For NiAs (NiAs type), we search for the biaxial strain in the (0001) plane that gives an in-plane stress of -2.2 GPa, with a tolerance of 0.5 GPa. The calculations use PBEsol in VASP. Calculations are limited to this set: -2, -1, +1 and +2 %.

Starting at +1 %, we obtain 2.3 GPa. It helps to remember that more stretching needs more tensile stress. Our value is too high, so -2 % is the next setting on the right side, and it gives -5.1 GPa. Fitting a straight line to the last two points gives about -0.8 %. The closest setting we can use is -1 %, with a result of -2.5 GPa. That falls within the tolerance, so the search is finished.